Using r2SCAN in VASP 6.6.1, I looked for the pressure that brings the lattice parameter a of CoSi (P2_13) to 4.320 Å, to within 0.003 Å. Keep in mind that we can run it at 0, 4, 8 and 12 GPa, and at no other setting.

At 0 GPa, the first calculation gave 4.383 Å. The value so far is too high. Since pressure usually shortens the lattice parameters, the next setting belongs on the side that corrects this, so I tried 8 GPa, which gives 4.339 Å. A linear estimate from the last two runs gives about 11.5 GPa. The next run was therefore at 12 GPa, the nearest available setting, with a result of 4.320 Å. That meets the target within the tolerance, so there was no need to go further. In all, the search used three runs.